### Tuning the lattice parameter a of NiSi (Pnma) through the share of Ni replaced by Pt

Our aim is to find the share of Ni replaced by Pt at which NiSi (Pnma) has a lattice parameter a of 5.28 Å, within 0.03 Å. To this end we carry out a series of r2SCAN calculations in the unnamed plane-wave code. Here the choice is limited: a run can be performed at 0, 25, 50, 75 and 100 %, and at no other setting.

At 75 %, the first calculation gives a value of 5.46 Å. Since the result is too high and one point does not reveal the direction, we try 25 % next and obtain 5.23 Å. Because the target sits between the results at 25 % and 75 %, we next try 50 %, between those settings, and find 5.37 Å. Between the neighbouring settings 25 % and 50 % the result passes through the target of 5.28 Å, but neither of them lands within the tolerance. The best we can offer is 25 %, at 5.23 Å. A straight line through the two results suggests that the target corresponds to roughly 34 %.